**The electron affinity across films with (10-10) faces: looking for a given value**

There are 8 films with (10-10) faces to choose from. The target is an electron affinity of 2.58 eV, with a tolerance of 0.04 eV. The candidates are calculated one after another with PBE+D3(BJ) in SIESTA 5.4.2. The crystal structures had been relaxed with PBEsol before these calculations.

The table below lists the band gap of each candidate. These values come from earlier calculations.

```
candidate          crystal structure    film  band gap (eV)
AlInCu2O4(10-10)               P-3m1  10.6 Å          0.526
In6SbAs2P3(10-10)               P31m  19.2 Å          0.671
AlP(10-10)                  wurtzite  16.7 Å          1.807
GaInO3(10-10)               P6_3/mmc  11.5 Å          1.048
ZnTe(10-10)                 wurtzite   3.7 Å          2.641
CdSe(10-10)                 wurtzite  18.6 Å          1.185
GaSb(10-10)                 wurtzite  11.2 Å          0.512
CdO(10-10)                  wurtzite   9.4 Å          0.468
```

Earlier results for films with (10-10) faces show a trend. Those with a larger band gap mostly have a smaller electron affinity. We use this to guide the choice. The first candidate is GaSb(10-10). Its electron affinity comes out as 3.83 eV. The last result is above the target. So I looked for a larger band gap. AlP(10-10) has a band gap of 1.807 eV and gives 3.75 eV. The value lies above the target. A crystal with a larger band gap is therefore next. This is ZnTe(10-10), at 2.641 eV. The result is 2.59 eV. The result lies within the tolerance. This crystal is the answer, found after three runs.